## Finding the pressure that gives SrHfTi2O6 (R32) a chosen lattice parameter a

For SrHfTi2O6 (R32), we searched for the pressure at which the lattice parameter a equals 5.5638 Å to within 0.0040 Å, using PBE as implemented in the unnamed plane-wave code. The setting can take only the values 0, 1.5, 3 and 6 GPa, and no other values were available for the calculations.

The search begins at 1.5 GPa, with a result of 5.5807 Å.

At this point the value is too high. It is known that pressure usually shortens the lattice parameters. Following this, we chose 3 GPa, which gives 5.5705 Å.

The last step went in the right direction but not far enough, so the next run goes further, to 6 GPa. It gives 5.5520 Å.

No available setting meets the tolerance. The results for 3 GPa and 6 GPa, which are neighbours, bracket the target of 5.5638 Å, and of the two, 3 GPa comes closest with 5.5705 Å. Linear interpolation puts the target at about 4.1 GPa.